# Choosing pressure to set the minimum direct gap of CeO2 (CdI2 type)

I search for the pressure that brings the minimum direct gap of CeO2 (CdI2 type) to 2.24 eV ± 0.01 eV, calculating with PBE+D3(BJ) in the unnamed code. Available settings: 0, 0.3, 0.7, 1.5, 5, 7.5 and 10 GPa. Calculations at other settings are not possible.

The first run, at 0 GPa, gives 2.40 eV. My first run used the setting at one end of the range, and its result came out too high. That leaves only settings on one side, so I ran 0.7 GPa next, which gives 2.37 eV. Fitting a straight line to the last two runs, I expect the target near 3.73 GPa. The run at 5 GPa, the nearest option, gives 2.25 eV. The value is close enough to 2.24 eV, so I end the search after three runs.